We search 12 crystals of three elements for one with a band gap of 0.71 eV within 0.10 eV, calculating the band gap with HSE06 in VASP for one candidate at a time. The calculations start from structures relaxed with r2SCAN. The table collects the mean atomic mass of the candidates, which we know before starting.

\begin{tabular}{lrr}
\hline
candidate & structure & mean atomic mass (u) \\
\hline
TaNbO4 & Pmn2\_1 & 56.3 \\
RbCoCl3 & P6\_3/mmc & 50.2 \\
ScPdP & half-Heusler & 60.8 \\
HfSn3Se8 & I-42m & 97.2 \\
LiMgN & half-Heusler & 15.1 \\
W2MoS9 & Cmmm & 62.7 \\
ZnCu2O3 & P-3m1 & 40.1 \\
CaLa2Se4 & I-42d & 90.5 \\
Al2Se2S & Imm2 & 48.8 \\
YScO3 & R-3c & 36.4 \\
Al5GaP6 & P3m1 & 32.5 \\
LiGaTe2 & I4/mcm & 83.0 \\
\hline
\end{tabular}

The choice follows a trend from earlier results for crystals of three elements: those with a higher mean atomic mass mostly show a smaller band gap.

A first calculation for ScPdP gives 0.95 eV. Since the result is too high, the next candidate has a higher mean atomic mass. For LiGaTe2 (83.0 u), we obtain 0.69 eV. This crystal meets the requirement, and no further candidates need checking.